Among 10 crystals that contain hafnium, a crystal with a volume per atom of 11.430 Å³ ± 0.400 Å³ is sought. Candidates are calculated one by one with PBEsol in VASP. Each candidate is listed with its mean atomic mass, which is already known.

```
candidate      structure  mean atomic mass (u)
ZrHfTiGeO8           I-4                  43.2
HfSnS4              Cmmm                  70.9
HfFe2PbO6             R3                  59.3
ZrHfTi2N4         I4/mmm                  52.7
ZrHfSiN              R3m                  78.0
Hf2Cd             I4/mmm                 156.5
ZrHfTi2Si4Ge4       C222                  64.0
Zr2HfSnO8           Pmm2                  50.6
Hf3VO8              Pmmm                  59.5
Ba3Hf2SnO9        P4/mmm                  68.8
```

Earlier results for crystals that contain hafnium show that those with a higher mean atomic mass mostly have a larger volume per atom. This guides the choice of candidates.

HfSnS4 is taken first. Result: 22.495 Å³. The value is above the target. The next candidate, ZrHfTiGeO8, has a lower mean atomic mass (43.2 u) and gives 10.416 Å³. The straight line through the two latest results reaches the target near a mean atomic mass of 45.5 u. The nearest candidate left is Zr2HfSnO8, at 50.6 u, which gives 11.154 Å³. This is within the tolerance of the target, so this crystal is the one sought.